Finding the share of Ca replaced by Sr that gives Ca3AsBr3 (Pm-3m) a chosen Poisson's ratio

For Ca3AsBr3 (Pm-3m), we search for the share of Ca replaced by Sr at which the Poisson's ratio equals 0.2340 within 0.0005. All runs use r2SCAN in VASP. The set of possible settings consists of 0, 33.3, 66.7 and 100 % and nothing in between.

The first run, at 33.3 %, gives 0.2308. Since the value is too low and the direction unknown, we add a run at 100 %. It returns 0.2354. A straight line through the last two runs reaches the target at about 80 %. The nearest available setting, 66.7 %, gives 0.2340. This matches the target 0.2340 within the tolerance, so no further run is needed. The search uses three runs.